### Biaxial strain in the (0001) plane needed for a given minimum direct gap of BeCdSeS (P3m1)

Which biaxial strain in the (0001) plane gives BeCdSeS (P3m1) a minimum direct gap of 2.49 eV, within 0.02 eV? Runs with PBE0@PBE in GPAW are used to find it. The structures used here come from an earlier relaxation with PBEsol. Runs are available only at -2.25, -1.5, -0.75 and 0 %.

The search starts at -2.25 %. The result is 2.37 eV.

The starting setting was the most extreme one available. Its value fell short of the target. Settings on the far side do not exist, so the search moved the other way. With -0.75 %, the value is 2.59 eV.

A straight line through the last two results meets the target near -1.43 %. The run at -1.5 % gives 2.49 eV.

The search finished after three runs. The last result is within the tolerance.